For ZnCu (CsCl type), a volume per atom of 12.01 Å³ is targeted, with a tolerance of 0.03 Å³. The biaxial strain in the (111) plane is varied, and each setting is calculated with PBEsol in SIESTA 5.4.2. The calculations are available only at the following settings: -1, 0, +1 and +2 %.

The search begins at 0 %, which gives 12.22 Å³.

The last result was too high. The correction follows from the fact that stretching a crystal usually gives it more volume. The next run was made at -1 %. This gave 12.02 Å³.

With this result, the target of 12.01 Å³ is met within the tolerance. The search is complete.